The task here is to find the biaxial strain in the (010) plane at which Cr2MoSi6 (C222) has a volume per atom of 12.12 Å³, allowing 0.01 Å³ either way. The calculations use MACE-MPA-0+D3(BJ) in MACE. For this question, I am limited to -0.5, 0, +0.5 and +1 %.

A run at 0 % comes first, and it yields 12.21 Å³. My result is too high at this point. Since stretching a crystal usually gives it more volume, the next setting should be -0.5 %. It gives 12.12 Å³. With this I have reached 12.12 Å³ within the tolerance, after two runs in all.